The question is this. At what share of Se replaced by S does the band gap of Ge2TeSe (single layer) reach 0.62 eV, within 0.01 eV? We answer it with PBEsol calculations in VASP 6.6.1. Only a fixed set of settings is allowed: 0, 25, 50, 75 and 100 %.

We start at 100 %. The result is 0.67 eV.

Starting at an extreme setting gave a value that was too high. Only one direction is now open. The next run uses 50 % and returns 0.60 eV.

From the last two runs, a linear estimate gives roughly 64 %. The closest setting we can use is 75 %. There the value is 0.63 eV.

This meets the target of 0.62 eV. We stop here.